The question is at which biaxial strain in the (0001) plane the band gap of AlN (wurtzite) reaches 4.301 eV, to within 0.020 eV. We answer it by calculation with LDA (VWN) in FLEUR MaX-R8.1. The geometry of each crystal comes from an earlier relaxation with PBEsol. It is worth stating the constraint explicitly: the only settings available for runs are -1, -0.5, 0, +0.5 and +1 %.

At 0 %, the starting point, the result is 4.192 eV. That is too low, and from one run we cannot tell which way to go. So we try -1 % as well, which gives 4.398 eV.

A linear estimate from the last two runs puts the target at roughly -0.53 %. The nearest setting is -0.5 %, which gives 4.295 eV. The result is close enough to the target of 4.301 eV, and no further runs are needed.